For SiO2 (rutile), the question is which pressure yields a volume per atom of 6.29 Å³ within 0.07 Å³. Calculations with r2SCAN, carried out in the unnamed code, provide the answer. It should be kept in mind that the calculations were restricted to -1, 0, 0.9, 2.1, 3, 4.5, 7, 15, 30, 50, 75 and 100 GPa.

A first calculation at 0 GPa gives a value of 7.79 Å³. The current value is too high, and the physics offers a clear guide here: pressure lowers the volume per atom. Following this, the search turns to 4.5 GPa, where the value is 7.68 Å³. The last two runs, joined by a straight line, point to roughly 61.36 GPa. At 50 GPa, the closest setting available, the value is 6.89 Å³. Fitting a straight line to the last two results gives an estimate of about 84.56 GPa. The nearest available choice is 75 GPa, where the calculation returns 6.59 Å³. A linear estimate from the last two results places the target near 100.00 GPa. We therefore run at 100 GPa, the closest available setting, and obtain 6.34 Å³. This meets the target of 6.29 Å³ within the tolerance, which concludes the search after five runs.